**The volume per atom of Ru2SiGe (P2_1) as a function of pressure**

The target is a volume per atom of 13.36 Å³ for Ru2SiGe (P2_1), within 0.02 Å³. We calculate with PBEsol in VASP to locate the pressure that gives it. Runs are available at 0, 1.5, 3 and 4.5 GPa and at no other setting.

We start at 0 GPa and obtain 13.50 Å³.

It is known that pressure lowers the volume per atom. As the present result is too high, the search continues with 3 GPa and finds 13.32 Å³.

Because 0 GPa and 3 GPa give values on either side of the target, we calculate at 1.5 GPa, between them. It gives 13.41 Å³.

The search ends without a suitable setting. The target of 13.36 Å³ lies between the results for 1.5 GPa and 3 GPa, which are neighbours, but neither falls within the tolerance. The closest is 3 GPa, with 13.32 Å³, and a straight line between the two results reaches the target at about 2.3 GPa.

The next table gives each run from the description above in its original order.

```
pressure (GPa)	volume per atom (Å³)
0	13.50
3	13.32
1.5	13.41
```